## Search over biaxial strain in the (001) plane for a target volume per atom in AgAuHg2 (Pmm2)

Below, the biaxial strain in the (001) plane is varied for AgAuHg2 (Pmm2) until its volume per atom lies within 0.005 Å³ of 18.585 Å³. The calculations were done in UPET with PET-OMAD-S. Results can be looked up for the settings -2.25, -1.5, -0.75 and 0 %, but not for any intermediate setting.

At 0 %, the first run gives 18.686 Å³. We know that stretching a crystal usually gives it more volume. With the value too high, the next run uses -1.5 % and gives 18.617 Å³.

The last two runs, joined by a straight line, point to about -2.20 %. The nearest available setting is -2.25 %. It gives 18.583 Å³. The result lies within the tolerance, and no further runs are needed.